Here there are 14 crystals of three elements, and the goal is the one whose longitudinal speed of sound comes to 4.073 km/s, within 0.200 km/s. Each candidate is calculated separately with AM05, using VASP. Here is the mean atomic mass for each candidate, known before we start:

| candidate | structure | mean atomic mass (u) |
|---|---|---|
| TiSiO4 | F-43m | 23.3 |
| LiPd2Si | Heusler | 62.0 |
| ScH2F | P4/mmm | 16.5 |
| La3ZrO | Pm-3m | 104.8 |
| BaZrO3 | cubic perovskite | 55.3 |
| Be4SO3 | P-43m | 14.5 |
| In4Sb3P | P-43m | 106.9 |
| SrPbO3 | cubic perovskite | 68.6 |
| SrMgTe2 | P4/mmm | 91.8 |
| B4SbAs3 | P-43m | 48.7 |
| Cd2SeS | P-4m2 | 84.0 |
| KAg2Sb | Heusler | 94.1 |
| KLi2Sb | Heusler | 43.7 |
| TiPN3 | Amm2 | 24.2 |

So, going by earlier results for crystals of three elements, a higher mean atomic mass mostly means a lower longitudinal speed of sound, and that is how the candidate is chosen.

1. Our first pick is Be4SO3. It comes out at 10.588 km/s.
2. The result is too high, so a crystal with a higher mean atomic mass comes next: La3ZrO, with a mean atomic mass of 104.8 u. It gives 3.994 km/s.

With that result, close to 4.073 km/s, this crystal is the one the search was looking for.